The task is to find which of 10 crystals of space group Pmmm has a maximum atomic spin moment of 2.92 μB, within 0.08 μB. The maximum atomic spin moment is calculated one candidate at a time with PBEsol in GPAW.

Earlier calculations give the mean nearest-neighbour distance for every candidate, listed here:

| candidate | mean nearest-neighbour distance (Å) |
|---|---|
| Fe2CoPd | 2.501 |
| Zr2TiNbO8 | 2.025 |
| AlCoCu | 2.379 |
| MnFe2Pd3 | 2.627 |
| MnHgTe2 | 2.929 |
| CoCu3 | 2.461 |
| FeCoAuPd | 2.673 |
| FeCoNiPt | 2.548 |
| FeNiPdRh | 2.585 |
| Fe2Ni2Pt3Ir | 2.612 |

The choice is guided by earlier results for crystals of space group Pmmm: in those, a larger mean nearest-neighbour distance mostly came with a larger maximum atomic spin moment.

The search begins with MnFe2Pd3. Its maximum atomic spin moment is 3.57 μB.

The value is too high. Going to a smaller mean nearest-neighbour distance leads to Fe2CoPd at 2.501 Å, which gives 2.74 μB.

Drawing a straight line through the last two points, the target should lie near a mean nearest-neighbour distance of 2.528 Å. The closest remaining candidate is FeCoNiPt at 2.548 Å, which gives 2.82 μB.

Too low, so the next choice is a crystal whose mean nearest-neighbour distance is larger. That is FeNiPdRh, at 2.585 Å, and it comes out at 3.00 μB.

This crystal is the answer, since its result is within the tolerance of the target.